The task is to find the share of Ti replaced by Hf that brings the lattice parameter a of Ti2CO (R-3m) to 3.07 Å, within 0.01 Å. Each run is a calculation with PET-OMat-S in UPET. Runs are possible at 0, 7.14, 12.5 and 25 %, and at no other setting.

At 7.14 %, the starting point, the value is 3.05 Å. The result lies too low. A single run cannot tell us the direction. A second run at 25 % gives 3.10 Å.

Drawing a straight line through the last two points, we expect the target near 14.3 %. The run at 12.5 %, the nearest setting, gives 3.07 Å. With 3.07 Å at 12.5 %, the target is met. The search is finished after three runs.